For NbRu (P4/mmm), which strain along [110] under uniaxial stress brings the uniaxial stress to 1.47 GPa, give or take 0.20 GPa? We find out by running PBE in CP2K. Keep in mind that the runs are limited to -1, -0.5, +0.5 and +1 %.

Starting at +0.5 %, we obtain 0.78 GPa. So far the result is too low. We know that more stretching needs more tensile stress. That points us to +1 %, and this run gives 1.55 GPa. This is within the tolerance, and no further runs are needed. Interpolated between the runs, the setting for exactly 1.47 GPa comes out near +0.948 %.